**Pressure as a handle on the minimum direct gap of Ag3SbS3 (R3c)**

For Ag3SbS3 (R3c), we want the pressure that gives a minimum direct gap of 1.308 eV within 0.010 eV. Calculations with PW91 in VASP 6.6.1 settle this. Structure relaxation had been done separately, with PBE. Only the settings 0, 0.5, 1, 1.5 and 2 GPa are available for runs.

The first run, at 0 GPa, gives 1.529 eV. Since the first run already used a setting at the edge of the range and gave too high a value, only one direction is left. The run with 0.5 GPa gives 1.448 eV. A linear estimate from the last two runs puts the target near 1.36 GPa. We run at 1.5 GPa, the closest setting available, and get 1.302 eV. This meets the target of 1.308 eV within the tolerance, so no further runs are needed. In total the search took three runs.

The runs described above are listed here in the sequence in which they were done.

```
pressure (GPa)  minimum direct gap (eV)
0                                 1.529
0.5                               1.448
1.5                               1.302
```